# Finding a crystal with a set volume per atom among crystals of two elements

Among 10 crystals of two elements, which reaches a volume per atom of 13.1 Å³ to within 0.9 Å³? Unnamed-code calculations with PBE, one candidate at a time, will tell.

Already available for every candidate is its mean atomic mass:

| candidate | mean atomic mass (u) |
|---|---|
| W2Mo (rutile) | 155 |
| SbSe (P6_3/mmc) | 100 |
| InTe4 (P6/mmm) | 125 |
| Be2Bi (cubic Laves) | 76 |
| BaS (NiAs type) | 85 |
| Al4P (I4/mmm) | 28 |
| PdRu4 (P4/mmm) | 102 |
| Ga2H3 (Fm-3m) | 28 |
| B2P3 (R-3m) | 23 |
| Al2O3 (P6/mmm) | 20 |

Among crystals of two elements, a higher mean atomic mass has mostly gone with a larger volume per atom in earlier results, and the search uses this. First run: Al4P, giving 20.8 Å³. The value exceeds the target, so the next candidate has a lower mean atomic mass. Al2O3, at 20 u, gives 11.2 Å³. The value falls short of the target, so the next candidate has a higher mean atomic mass. B2P3, at 23 u, gives 12.9 Å³. This crystal matches the target value 13.1 Å³, so the search stops after three runs.